**Young's modulus search among crystals of space group Pm-3m**

The Young's modulus of 8 crystals of space group Pm-3m is calculated one by one with PET-OMAD-S (UPET) until one reaches 30.8 GPa within 1.0 GPa. Volume per atom for each candidate, from earlier calculations:

| candidate | volume per atom (Å³) |
|---|---|
| SrCa3S | 35.852 |
| Ga3AlAs4 | 18.516 |
| Ba3PbTe4 | 39.930 |
| Ti3AlN4 | 9.164 |
| Ca3PbTe4 | 31.852 |
| Ca4TeSe3 | 26.808 |
| Sr3PbTe4 | 35.418 |
| Ba3CdF8 | 17.671 |

Earlier results for crystals of space group Pm-3m show that a larger volume per atom mostly goes with a lower Young's modulus. This guides the choice of candidates here.

First candidate: Ca3PbTe4. Young's modulus: 58.2 GPa.

Above target, so larger volume per atom next: SrCa3S, volume per atom 35.852 Å³, gives 31.4 GPa.

Accepted as the crystal looked for. Total: two runs.